Objective: identify which of 14 crystals of space group P-3m1 has a bulk modulus of 200 GPa, within 2 GPa. The bulk modulus is calculated with PBEsol in SIESTA 5.4.2, one candidate at a time. Known mean nearest-neighbour distances of the candidates, from earlier calculations, are as follows.

```
candidate  mean nearest-neighbour distance (Å)
BaPb2As2                                3.0105
SrAg2Se2                                2.8062
Y2S3                                    2.7027
SnPb2Se3                                3.0411
CaMg2Bi2                                3.0048
Sc2InN3                                 2.2519
CaMg2Sb2                                2.9262
LiAg2                                   2.7336
BaPb2P2                                 2.8886
Ba2SrO3                                 2.6765
Mg2CdBi2                                2.9995
Cs3As2Cl9                               2.6893
SrAg2S2                                 2.6860
Mg3As2                                  2.6852
```

Earlier results for crystals of space group P-3m1 show that a larger mean nearest-neighbour distance mostly goes with a lower bulk modulus. This guides the choice among crystals of space group P-3m1.

1. Starting with BaPb2As2, the calculated bulk modulus is 37 GPa.
2. Since the value falls short of the target, Sc2InN3 is chosen next for its smaller mean nearest-neighbour distance of 2.2519 Å. Result: 199 GPa.

This crystal meets the target of 200 GPa within tolerance. The search ends after two runs.